Pressure required for a target band gap in GaBP2 (P-4m2)

The target is a band gap of 0.302 eV for GaBP2 (P-4m2), within 0.006 eV, and the setting to be found is the pressure. All runs use PBE in CP2K. Runs are possible at 0, 1.5, 3 and 4.5 GPa and at no other setting.

We start at 4.5 GPa, which gives 0.267 eV. The starting setting sat at the edge of what is available, and the value it produced is too low. That leaves only settings on one side. Running 1.5 GPa next gives 0.346 eV. The straight line through the last two points crosses the target at about 3.2 GPa. Running at 3 GPa, the closest available setting, gives 0.305 eV. This is within the tolerance, so the search ends here after three runs.